## Adjusting the mean nearest-neighbour distance of PbSe (rock salt) by share of Se replaced by S

Using PET-OMAD-S in UPET, we look for the share of Se replaced by S at which PbSe (rock salt) reaches a mean nearest-neighbour distance of 3.05 Å, allowing a deviation of 0.01 Å. We cannot choose the setting freely, because runs are possible only at 0, 25, 50, 75 and 100 %.

We start at 75 % and obtain 2.98 Å. Too low, then. To learn which way to go, a second run is made at 25 %, and it gives 3.03 Å.

A linear estimate based on the last two runs places the target at roughly 5 %. At 0 %, the closest setting we can use, the result is 3.05 Å. With this value inside the tolerance, the search is complete after three runs.